Finding the pressure that gives SnTeO4 (Cmmm) the wanted lattice parameter a

This search looks for the pressure at which the lattice parameter a of SnTeO4 (Cmmm) hits 6.8927 Å to within 0.0100 Å, using SevenNet-0 as implemented in SevenNet. Only 0, 5, 10 and 15 GPa are available as settings for a run.

Our first setting is 10 GPa. It gives 6.8152 Å. The value so far is too low. Since pressure usually shortens the lattice parameters, the next setting to try is 0 GPa, which gives 6.9869 Å.

Drawing a straight line through the last two points puts the target near 5.5 GPa. So we go to 5 GPa, which gives 6.8936 Å. This is within the tolerance, and the search is complete after three runs.

The table below collects every run mentioned so far, kept in the order it was carried out.

| pressure (GPa) | a (Å) |
|---|---|
| 10 | 6.8152 |
| 0 | 6.9869 |
| 5 | 6.8936 |